Among 13 crystals that contain scandium, the aim is to find a crystal with a bulk modulus of 78.3 GPa, within 6.0 GPa. The calculations use LDA in CP2K and treat one candidate at a time.

Values of the formation energy for all candidates come from earlier calculations and are shown here.

```
candidate,structure,formation energy (eV/atom)
ScNO4,I4_1/amd,-1.79
ScInCu2O4,C2/m,-1.94
ScInGeTe4,R3m,-0.54
ScS,rock salt,-2.24
ScSe,rock salt,-1.78
Sc2AlInN4,P2/m,-1.50
ScAlAs2,P3m1,-0.62
CaScSiH,P-6m2,-0.53
ScTe,rock salt,-1.25
ScN,P6_3/mmc,-2.25
ScBiTe2S,R3m,-0.90
ScSb3Te2Se4,R3m,-0.51
Sc2GaInS6,Cm,-1.39
```

Since earlier results for crystals that contain scandium show that those with a higher formation energy mostly have a lower bulk modulus, the formation energy of each candidate offered a guide to where its bulk modulus would lie.

1. The search starts with ScNO4, which gives a bulk modulus of 157.2 GPa.
2. The result lies above the target. The next candidate therefore has a higher formation energy: ScAlAs2, at -0.62 eV/atom, which gives 65.8 GPa.
3. A straight line through the last two results puts the target at a formation energy of about -0.78 eV/atom. Of the candidates left, ScBiTe2S comes nearest (-0.90 eV/atom), and it gives 48.8 GPa.
4. Contrary to the rule of thumb, ScBiTe2S lies further from the target, which shows that the formation energy alone does not decide the result. The search goes on. With the value too low, a candidate with a lower formation energy follows. ScTe, whose formation energy is -1.25 eV/atom, gives 76.3 GPa.

This is the crystal sought, since its result meets the target of 78.3 GPa.